Here we look for a crystal with a maximum atomic spin moment of 1.57 μB, within 0.09 μB, among 9 crystals of space group P4/mmm. One candidate at a time is calculated with PBE using the unnamed code. Here is the density of states near the Fermi level of every candidate, taken from earlier calculations:

| candidate | DOS within 0.2 eV of the Fermi level (states/eV per atom) |
|---|---|
| BaLaCo2O6 | 0.823 |
| Ba2VBiO6 | 0.189 |
| Fe4Co3Pt | 0.944 |
| FeNi | 0.629 |
| Al2CoCu | 0.362 |
| Fe4Co3Ni | 0.999 |
| Fe2CoPd | 0.690 |
| Fe4Co3Pd | 0.949 |
| KLaCr2O6 | 0.488 |

Since earlier results for crystals of space group P4/mmm show that a higher density of states near the Fermi level mostly comes with a larger maximum atomic spin moment, the density of states near the Fermi level gives us a hint about where to look.

First on the list is Ba2VBiO6, which gives a maximum atomic spin moment of 0.52 μB.

This is too low, so a crystal with a higher density of states near the Fermi level is taken next: KLaCr2O6, with 0.488 states/eV per atom. It gives 1.57 μB.

This is the crystal we were looking for, so the search is finished.